### Finding a crystal with a target Debye temperature among crystals of two elements

Using UPET with PET-MAD-S 1.6, we calculate the Debye temperature of 11 crystals of two elements one by one until one comes to 281 K, within 8 K.

Earlier calculations give the volume per atom of each candidate:

```
candidate           volume per atom (Å³)
NbW3 (Ama2)                         16.7
MgS (zinc blende)                   22.7
TiV (Pmmn)                          15.1
Nb2F (Fmmm)                         15.9
CdPt3 (Cu3Au type)                  16.1
Al3Ir (Cu3Au type)                  14.2
LiBr (rock salt)                    20.5
LiSb (P4/mmm)                       21.6
NaIn3 (Cu3Au type)                  25.1
LiHg (CsCl type)                    17.9
GaSb (wurtzite)                     28.9
```

Among crystals of two elements, a larger volume per atom has mostly gone with a lower Debye temperature in earlier results, and the search uses this as a guide.

1. First, NaIn3: the result is 174 K.
2. To raise the value, the next candidate has a smaller volume per atom. This is LiBr at 20.5 Å³, giving 277 K.

This is within the tolerance, so this crystal is the one sought.